The search covers 12 crystals of four elements, with the goal of a volume per atom of 13.38 Å³ within 0.70 Å³. One candidate at a time is calculated with PET-MAD-S 1.6, run in UPET 0.3.1. The table below gives the known mean atomic mass of every candidate.

| candidate | structure | mean atomic mass (u) |
|---|---|---|
| Ga2In2SbAs3 | Pmm2 | 89 |
| SrCaCd4Sb4 | C2/m | 106 |
| GaInBiSb | P3m1 | 129 |
| Ta2SiSnC4 | P3m1 | 70 |
| Al3Ga2As2P3 | R3m | 46 |
| SrMoGeO6 | P312 | 39 |
| Zn3CdTe2Se2 | P3m1 | 90 |
| MgCdW2O8 | P2 | 53 |
| GaAuTeSe | P3m1 | 118 |
| PdPtIr2Si4 | Pm | 100 |
| TaW2Mo2C5 | P-6m2 | 80 |
| Sr2MgWO6 | I4/m | 48 |

Among crystals of four elements, a higher mean atomic mass has mostly gone together with a larger volume per atom in earlier results, and the search uses this as a guide. The first calculation, for MgCdW2O8, yields a volume per atom of 11.73 Å³. Since the last result is too low, Ta2SiSnC4 is chosen next for its higher mean atomic mass of 70 u. The calculation gives 13.70 Å³. The result falls within the tolerance, so this crystal is the one sought, found after two runs.